Matching a target work function within films that contain oxygen

Which of 9 films that contain oxygen has a work function of 2.26 eV, within 0.09 eV? Work function is calculated one candidate at a time with PBEsol in the unnamed code. Earlier calculations give the mean nearest-neighbour distance of each candidate:

```
candidate        crystal structure                     film  mean nearest-neighbour distance (Å)
Ti9Se4O14(110)                   –  12 Å, Se at the surface                                1.957
TiFeO3(10-11)                  R-3                    8.3 Å                                1.858
SrCu2O3(100)                  Cmmm                    9.8 Å                                1.983
TaMoO4(100)                   Cmmm                    6.9 Å                                1.951
BaSrVO4(001)                     –  13 Å, Ba at the surface                                2.108
Ti8Mn4C3O3(110)                  –   7 Å, Mn at the surface                                2.016
Hf2CO(10-10)                  R-3m                    5.6 Å                                2.099
TaNb2WO8(010)                 Cmm2                    3.5 Å                                1.953
Mg4VO5(001)                   I4/m                    6.4 Å                                2.103
```

For films that contain oxygen, earlier results link a larger mean nearest-neighbour distance mostly to a smaller work function, which guides the next choice. Run 1 is Ti8Mn4C3O3(110), with work function at 3.60 eV. To bring the result down, Mg4VO5(001) was tried, having a larger mean nearest-neighbour distance of 2.103 Å. It gives 2.22 eV. That meets the target. The search ends with this crystal after two runs.